The question here is at which biaxial strain in the (100) plane the band gap of SiGeSnN4 (Pm) reaches 1.32 eV, within 0.02 eV. We answer it with PBE calculations in CP2K. The structures used here come from an earlier relaxation with PBEsol. Runs can only be done at the following settings: -4.5, -3, -1.5 and 0 %.

Our first run is at -3 %, with a result of 1.51 eV. That is too high, and from one run we cannot tell which way to go, so the second run is at 0 %. It gives 1.69 eV. Wrong direction. We go to the other side instead, at -4.5 %, and get 1.32 eV. This is close enough to the target of 1.32 eV, which ends the search after three runs.